We wish to identify which of 12 crystals that contain boron comes within 0.10 eV of a band gap of 2.15 eV. Each candidate is calculated separately in VASP 6.6.1 with revTPSS. All structures had been relaxed beforehand, using PBE.

To guide the search we use the mean atomic mass, which is known for each candidate and shown in the following table.

| candidate | structure | mean atomic mass (u) |
|---|---|---|
| FeB | Pnma | 33.3 |
| BN | zinc blende | 12.4 |
| TaGe2B | R3m | 84.3 |
| Al2GaBN4 | P3m1 | 23.8 |
| ScIn2BN4 | Pm | 42.7 |
| GaBSb2 | R3m | 81.0 |
| InBBiP | Pmm2 | 91.4 |
| ScGa2BN4 | Pm | 31.4 |
| ScAl2BN4 | P3m1 | 20.7 |
| B4Sb3P | P-43m | 54.9 |
| ScAl2BN4 | Pm | 20.7 |
| NbGe2B | R3m | 62.2 |

Among crystals that contain boron, a higher mean atomic mass has mostly gone together with a smaller band gap in earlier results. This helps us decide which candidate to try next.

For the first run we choose FeB, and obtain 0.00 eV. Because this is too low, the next run is for BN, a crystal with a lower mean atomic mass (12.4 u). It yields 4.31 eV. From a straight line through the last two results we estimate a mean atomic mass of about 22.9 u. The best match among the remaining crystals is Al2GaBN4 (23.8 u), for which we find 3.24 eV. A straight line through the last two results places the target at a mean atomic mass of about 35.4 u. Of the remaining candidates, ScGa2BN4 comes nearest, with 31.4 u, and it gives 2.16 eV. This crystal therefore meets the target of 2.15 eV, and the search is complete. It took four runs.